Among 9 crystals that contain silicon, I looked for one with a maximum zone-centre phonon frequency without LO shift of 903.45 cm⁻¹, within 20.00 cm⁻¹, calculating one at a time with optB88-vdW in CP2K. For each candidate, the volume per atom is known from previous calculations:

```
candidate          volume per atom (Å³)
HfSi (Cmmm)                        17.9
NbSi (Cmmm)                        16.2
LuNi2Si2 (I4/mmm)                  14.6
SrSiN2 (P4/nmm)                    12.9
La2AlSi (Amm2)                     27.7
Si2Ge3Sn (Imm2)                    24.5
HfSiC2 (P3m1)                      13.1
WSi2 (I4/mmm)                      13.8
Si7Ge4Sn3 (Cm)                     24.6
```

For crystals that contain silicon, previous results suggest that the volume per atom and the maximum zone-centre phonon frequency without LO shift mostly move in opposite directions. Candidates with a larger volume per atom should therefore have a lower maximum zone-centre phonon frequency without LO shift, and I chose on that basis.

Starting with HfSiC2, I got a maximum zone-centre phonon frequency without LO shift of 764.43 cm⁻¹. Too low, so I picked SrSiN2, whose volume per atom of 12.9 Å³ is smaller. Its result was 903.53 cm⁻¹. This one fits, and the search ended after two runs.